We searched 12 crystals that contain arsenic for a band gap of 1.05 eV within 0.05 eV, calculating one candidate at a time with G0W0@PBEsol in VASP 6.6.1. The geometries come from an earlier PBEsol relaxation.

The mean atomic mass is already known for all candidates:

```
candidate     structure  mean atomic mass (u)
B2SbAs            P-4m2                  54.6
Al4AsP3           P-43m                  34.5
Tl3AsSe2S            Cm                 125.4
Al2Ga2As3P        P-4m2                  56.1
Ga4As2BrCl           Pm                  68.0
Al2AsP              R3m                  40.0
Al2AsP           Pmn2_1                  40.0
GaAlAs2           P-4m2                  61.6
Al4SbAs2P           R3m                  51.3
AlGaSbAs            R3m                  73.3
Al2In2SbAsP2         Pm                  67.8
Tl3AsSe3            R3m                 132.1
```

Earlier results for crystals that contain arsenic show that those with a higher mean atomic mass mostly have a smaller band gap, which guides the choice. We start with Ga4As2BrCl, which gives 1.31 eV. Above the target, hence AlGaSbAs next, whose mean atomic mass of 73.3 u is higher. Result: 1.07 eV. The target, 1.05 eV, is met within tolerance, so the search ends with this crystal after two runs.